Adjustment of biaxial strain in the (0001) plane to meet a minimum direct gap specification for AlN (wurtzite)

To find the biaxial strain in the (0001) plane that brings the minimum direct gap of AlN (wurtzite) to 4.182 eV (within 0.020 eV), a series of PBE+D3(BJ) calculations was run in CP2K. Only the following settings can be checked: -0.75, 0, +0.75 and +1.5 %.

Starting at 0 % yields 4.513 eV.

Too high. With only one point the direction is unclear, so -0.75 % was tried next, giving 4.672 eV.

The next setting comes from a straight line through the last two runs, which hits the target at roughly +1.56 %. Nearest available is +1.5 %, with 4.193 eV.

This lies within tolerance of the target of 4.182 eV, and the search ends after three runs.